We look for the biaxial strain in its plane at which WS2 (single layer) has a maximum zone-centre phonon frequency without LO shift of 428.24 cm⁻¹, within 0.90 cm⁻¹. The runs use PBEsol in Quantum ESPRESSO 7.5. The set of settings for which results can be obtained is limited to -2, -1, 0, +1 and +2 %.

The first run, at +1 %, gives 433.62 cm⁻¹.

Too high. To find the direction, a second run follows at +2 %, with the result 428.63 cm⁻¹. With 428.63 cm⁻¹ at +2 %, the condition is fulfilled after two runs.